Matching a required formation energy among crystals of four elements

The search is for a crystal among 14 crystals of four elements whose formation energy is -3.1041 eV/atom, within 0.1000 eV/atom. Candidates are calculated one at a time with PBEsol in VASP.

The volume per atom of every candidate is known from previous calculations and is collected in the following table.

| candidate | volume per atom (Å³) |
|---|---|
| ZrSn2Pb3O9 (Cm) | 14.050 |
| Ta4NbMo3C4 (Pm) | 13.122 |
| Rb2KNaS6 (Cm) | 26.271 |
| ZnCd5TeSe5 (Cm) | 28.080 |
| HfTiMo2N2 (Pm) | 12.481 |
| Pd4Bi4Te3Se (R3) | 23.919 |
| NaYAg5Ir5 (Cmm2) | 18.286 |
| YTaNi2Sn2 (R3m) | 18.959 |
| ScAlIn4N6 (Pm) | 11.694 |
| LuYSi2O7 (C2) | 12.616 |
| YTiTa2O8 (C2) | 11.243 |
| YTiAl2O6 (R32) | 9.671 |
| InAg9AuBi (Pm) | 18.005 |
| HfNb2MoAs4 (Pmm2) | 17.253 |

Previous results for crystals of four elements show volume per atom and formation energy rising mostly together, those with a larger volume per atom having a higher formation energy. This guides the selection.

YTaNi2Sn2 is taken first, with a result of -0.5356 eV/atom.

The result is too high. The next candidate therefore has a smaller volume per atom: YTiAl2O6, at 9.671 Å³, which gives -3.0944 eV/atom.

It is thus the crystal that was looked for.